# Locating a wanted band gap among crystals of three elements

The task in this entry is to find, among 8 crystals of three elements, one whose band gap is 1.327 eV within 0.080 eV. Each candidate is calculated separately with PW91 in GPAW. Before these calculations I relaxed the crystal structures with a different method, PBE.

The table below gives the known mean atomic mass of all candidates.

```
candidate	mean atomic mass (u)
Sn2SeS3 (R-3m)	68.76
GeSiO3 (Amm2)	29.74
GeSnC2 (R3m)	53.84
Si3Ge3N8 (R3)	29.59
Mg3SeS2 (P3m1)	36.00
ZrTiO4 (P2_1/m)	33.85
Ga2InP3 (P3m1)	57.86
CdZnS2 (P6_3mc)	60.48
```

In earlier results for crystals of three elements, crystals with a higher mean atomic mass mostly had a smaller band gap. I rely on this when picking the next candidate.

The first candidate is GeSiO3, and its band gap comes out as 2.803 eV. The value exceeds the target. Next comes GeSnC2, with a higher mean atomic mass of 53.84 u, and it gives 1.284 eV. With this result the crystal matches the target, and I stop.